Worked example: choosing from films that contain aluminium by minimum direct gap

Which of 14 films that contain aluminium has a minimum direct gap of 2.7 eV, to within 0.1 eV? The minimum direct gap is calculated with PBEsol in GPAW 26.7.0, one candidate at a time.

Earlier calculations have provided the mean nearest-neighbour distance for every candidate. These are collected in the following table.

| candidate | crystal structure | film | mean nearest-neighbour distance (Å) |
|---|---|---|---|
| AlGa3SbAs3(010) | Cm | 4.1 Å | 2.4387 |
| SrCaAl4Si4(11-20) | – | 8 Å, Sr at the surface | 2.5713 |
| AlInO3(11-20) | R3c | 7.7 Å | 1.9103 |
| ScAl2P3(11-20) | P-6m2 | 3.6 Å | 2.4025 |
| Al2PN(11-20) | P3m1 | 5.2 Å | 1.9702 |
| AlInSe3(11-20) | R3c | 6.6 Å | 2.4704 |
| Al2CS(11-20) | P3m1 | 5.2 Å | 1.9967 |
| Al3As2P(100) | I-4m2 | 6.0 Å | 2.4031 |
| ScAlIn2As4(11-20) | P3m1 | 6.3 Å | 2.5411 |
| Al2Ge2O7(001) | C2/c | 13.7 Å | 1.7614 |
| Al3SbAs2(100) | Imm2 | 4.1 Å | 2.4443 |
| AlN(110) | zinc blende | 10.8 Å | 1.8606 |
| AlGaSe3(010) | Cm | 3.8 Å | 2.3624 |
| AlGa2As2P(11-20) | P3m1 | 8.0 Å | 2.3980 |

Earlier results for films that contain aluminium show that those with a larger mean nearest-neighbour distance mostly have a smaller minimum direct gap. We use this to guide the choice.

We begin with AlGa3SbAs3(010), and its minimum direct gap is found to be 1.6 eV. The target has not been reached, and so the next choice is Al2CS(11-20), with a smaller mean nearest-neighbour distance (1.9967 Å). This gives 0.8 eV. The value for Al2CS(11-20) lies further from the target than before. The mean nearest-neighbour distance is evidently not all that counts, and we proceed. To bring the value up, we move to Al2Ge2O7(001), whose mean nearest-neighbour distance of 1.7614 Å is smaller. Its result is 3.2 eV. A straight line through the last two results puts the target at a mean nearest-neighbour distance of about 1.8104 Å. Of the candidates left, AlN(110) (1.8606 Å) comes nearest, and it gives 2.7 eV. This is the crystal that meets the target of 2.7 eV, and we stop after four runs.